The aim is the biaxial strain in the (001) plane at which NbRuO4 (Cmmm) has a mean nearest-neighbour distance of 2.0234 Å (tolerance 0.0020 Å). Runs were done with MACE-MPA-0 in MACE. There are no runs outside -2.4, -1.2, 0, +1.2 and +2.4 %, so intermediate settings cannot be checked.

Starting at 0 % gives 2.0332 Å. The last value is too high, and stretching a crystal usually moves its atoms apart. The next setting is therefore -1.2 %, with a result of 2.0232 Å. That is within the tolerance of the target, so the search stops here after two runs.